For AlIn2N3 (P-3m1), the aim is to find the pressure at which the band gap comes to 0.904 eV within 0.020 eV. Calculations with PBEsol, carried out in FLEUR, settle the matter. All structures had first been relaxed with PBE, and the present calculations were carried out on these relaxed structures. The search is confined to the settings 0, 2, 4 and 8 GPa, since these are the only ones at which a run can be made.

We begin at 2 GPa, where the calculation gives 0.985 eV.
Being too high, this calls for a change of setting, but its direction cannot be told from one run. A second run at 8 GPa gives 1.215 eV.
On a linear estimate based on the last two runs the target lies at roughly -0.1 GPa. Of the settings available, 0 GPa comes closest, and there the result is 0.900 eV.
That is close enough to 0.904 eV, so no further run is needed.